The task is to find, among 12 films that contain gallium, one with an ionisation energy of 5.6 eV, within 0.1 eV. Candidates are calculated one by one with optB88-vdW in SIESTA 5.4.2. The geometries come from an earlier relaxation with PBEsol. The table lists the band gap of each candidate. The values come from earlier calculations.

| candidate | crystal structure | film | band gap (eV) |
|---|---|---|---|
| Al2GaAs3(11-20) | P3m1 | 4.0 Å | 1.9 |
| GaP(11-20) | wurtzite | 3.8 Å | 1.9 |
| Ga2InP3(010) | Imm2 | 11.8 Å | 0.9 |
| GaInSbAs(11-20) | P3m1 | 6.5 Å | 0.7 |
| GaInSbP(11-20) | R3m | 8.4 Å | 0.9 |
| Ga2O3(100) | C2/m | 17.9 Å | 2.2 |
| AlGa2In2P5(010) | Imm2 | 7.9 Å | 1.2 |
| TaGaO4(110) | I4_1/amd | 4.5 Å | 2.5 |
| GaIn3N4(010) | Cm | 6.9 Å | 0.7 |
| GaIn2P3(11-20) | P3m1 | 10.1 Å | 1.1 |
| Ga2InAs3(11-20) | P3m1 | 4.1 Å | 1.6 |
| AlGaO3(10-11) | R-3 | 8.1 Å | 2.8 |

For films that contain gallium, a larger band gap mostly goes with a higher ionisation energy. We use this to pick the next candidate.

1. GaIn2P3(11-20) is calculated first. It gives 5.2 eV.
2. The result is below the target. So the next pick is AlGa2In2P5(010), with a larger band gap of 1.2 eV. It gives 5.3 eV.
3. Too low. Next comes a crystal with a larger band gap, Ga2InAs3(11-20) (1.6 eV). Result: 5.2 eV.
4. The result for Ga2InAs3(11-20) moved away from the target. This goes against the rule of thumb. So the band gap is not all that counts. The search goes on. Since the result is too low, the next candidate has a larger band gap. This is Al2GaAs3(11-20), with 1.9 eV. Its result: 5.6 eV.

The tolerance is met, so this is the crystal we wanted.